### Screening crystals of space group Pmmm for a target formation energy

Task: find which of 12 crystals of space group Pmmm has a formation energy of -0.360 eV/atom, within 0.070 eV/atom. Formation energy is calculated one candidate at a time with r2SCAN in the unnamed code. Known mean atomic mass for all candidates is listed below.

```
candidate     mean atomic mass (u)
Na3InO2                         36
Ni5Cu4Pd3Sn4                    84
Zr3HfS8                         59
HfTi3Si4                        54
NbW2Mo                         139
ZrHf2SiO8                       50
NiIrW2                         155
Sn3Pb3Te5S                     137
AlCuSnAs2                       72
Ti3NbSi4                        44
HfTi3N4                         47
Sc3InN4                         38
```

Earlier results for crystals of space group Pmmm mostly pair a higher mean atomic mass with a higher formation energy. The next candidate is chosen on that basis.

1. Starting with NbW2Mo, the calculated formation energy is -0.077 eV/atom.
2. To bring the value down, Sn3Pb3Te5S (mean atomic mass 137 u, so lower) is tried: -0.373 eV/atom.

With this result inside the tolerance, this crystal is the answer. The search ends.